We calculate the elastic constant C12 of 12 crystals of two elements one after the other with PET-OMat-S in UPET 0.3.1, until a value lies within 5 GPa of 55 GPa. Earlier calculations give the volume per atom of each candidate, listed below.

```
candidate,structure,volume per atom (Å³)
InAs,wurtzite,29.7
Ni2Ag3,P-3m1,16.4
PtBi,NiAs type,23.6
AgMo3,Cu3Au type,15.9
InPd4,P-6m2,16.7
SnAs,rock salt,24.3
HfCu,CsCl type,16.9
Al7Ag,R-3m,16.6
Tl3Ru,P4_2/mnm,25.0
Na3Bi,Fm-3m,28.7
Ta3Nb2,I4/mmm,18.3
TaP,WC type,15.9
```

Among crystals of two elements, a larger volume per atom has mostly gone with a lower elastic constant C12 in earlier results, and the search uses this as a guide. The first candidate is HfCu, with an elastic constant C12 of 114 GPa. To bring the value down, PtBi is chosen for its larger volume per atom of 23.6 Å³. It yields 90 GPa. Too high. Next is Na3Bi, whose volume per atom is larger at 28.7 Å³. Result: 18 GPa. A straight line through the last two results puts the target at a volume per atom of about 26.1 Å³. Of the remaining crystals, Tl3Ru comes nearest (25.0 Å³) and gives 54 GPa. The search therefore ends: this is the crystal sought.